At what pressure does LiZnP (half-Heusler) reach a transverse speed of sound of 3.987 km/s, to within 0.010 km/s? I run PBEsol calculations in Quantum ESPRESSO 7.5 to answer that. The available runs cover 0, 3, 6 and 12 GPa, with nothing in between.

My first run is at 3 GPa. It gives 3.909 km/s. That is too low, and one run does not tell me which way to go, so I make a second run at 6 GPa. It gives 3.956 km/s. The step helps but falls short, so 12 GPa is next. It gives 4.011 km/s. Although 3.987 km/s falls between the results for the neighbouring settings 6 GPa and 12 GPa, neither of them comes within the tolerance, so the search ends without a match. Of the two, 12 GPa comes closest with 4.011 km/s, and interpolating linearly between them puts the target near 9.4 GPa.